Among 11 crystals that contain oxygen, one with an elastic constant C11 of 293 GPa within 5 GPa is sought. The calculations use MACE-MPA-0 in MACE, one candidate at a time. Listed here is formation energy for the candidates, as found in earlier calculations.

| candidate | structure | formation energy (eV/atom) |
|---|---|---|
| Ba3ZrHf2O9 | P4/mmm | -3.4775 |
| LiNbO3 | R-3 | -2.6262 |
| NaHf2BiO6 | R3 | -2.8493 |
| Ba2NbAsO6 | P4/mmm | -2.5137 |
| NaTi2BiO6 | P4mm | -2.5823 |
| SrSc2SnO6 | R3 | -2.9714 |
| NaSr2BrO6 | Fm-3m | -1.5433 |
| LuScAl2O6 | P4/mmm | -3.1558 |
| LiBiO3 | R-3c | -1.3423 |
| InAgSO | R3m | -0.6081 |
| NbSnPb2O6 | P4/mmm | -1.7952 |

For crystals that contain oxygen, earlier results indicate that elastic constant C11 mostly falls where formation energy is higher. The search uses this to pick candidates.

1. For the first candidate, NaTi2BiO6, the elastic constant C11 comes out at 186 GPa.
2. Too low. Next is Ba3ZrHf2O9, whose formation energy of -3.4775 eV/atom is lower, with a result of 296 GPa.

The search is complete after two runs, since this crystal meets the target.